Which of 11 crystals that contain cadmium has a Debye temperature of 275.5 K, within 7.0 K? The Debye temperature is calculated with SevenNet-0 in SevenNet, one candidate at a time. Earlier calculations give the volume per atom of each candidate, listed below.

```
candidate     structure  volume per atom (Å³)
MgCdTe2           P-4m2                 35.38
Mn2CdO4          I4_1/a                 12.48
Cd3HgSe2S2         P3m1                 28.34
ZnCd3Te2Se2        P3m1                 31.33
La2CdS4          spinel                 29.45
Cd7HgTe2S6         P3m1                 28.66
ZnCdO2             R-3m                 11.90
CaCdH2Cl2O2        P3m1                 16.44
Cd4HgO5            I4/m                 13.95
MgZn3Cd2O6           R3                 13.82
Cs2CdPbBrCl5       Pmmm                 34.94
```

Earlier results for crystals that contain cadmium show that those with a larger volume per atom mostly have a lower Debye temperature. This guides the choice of candidates. The calculation for CaCdH2Cl2O2, the first candidate, gives a Debye temperature of 245.2 K. Since the result is too low, Mn2CdO4 is chosen next for its smaller volume per atom of 12.48 Å³. The result is 360.0 K. By a linear estimate from the last two results, the target corresponds to a volume per atom of about 15.39 Å³. The nearest remaining candidate is Cd4HgO5, at 13.95 Å³. It gives 287.6 K. Status: no match. Wanted volume per atom: between 13.95 Å³ and 16.44 Å³, as inferred from the results so far and the search rule. Untried candidates in that range: none. Closest result: Cd4HgO5, 287.6 K.